Among 10 crystals with the cubic perovskite structure, we look for one with a lattice parameter a of 4.71 Å, within 0.03 Å. The lattice parameter a is calculated with PBE in VASP for one candidate after another.

The following table gives the mean atomic mass of all candidates, known before the search begins.

```
candidate,mean atomic mass (u)
TlSnH3,65
ZrHfSe3,101
TlRuS3,80
AgHgF3,73
TaNbSb3,128
ZrHfS3,73
HoAlTe3,115
InPtCl3,83
TiBrF3,37
NaRuS3,44
```

We let earlier results for crystals with the cubic perovskite structure guide the choice. In those, a higher mean atomic mass mostly came with a larger lattice parameter a.

Our first candidate, ZrHfSe3, has a lattice parameter a of 5.11 Å. This is too high, so we turn to a crystal with a lower mean atomic mass: TlSnH3, whose mean atomic mass is 65 u. It gives 4.22 Å. The last two results, joined by a straight line, reach the target at a mean atomic mass of roughly 85 u. InPtCl3, with 83 u, is the nearest candidate left, and its result is 4.98 Å. By a straight-line estimate, we want a mean atomic mass of about 77 u. The remaining candidate closest to this is TlRuS3, at 80 u, and it gives 4.71 Å. This value is within the tolerance, so this crystal is the one we wanted.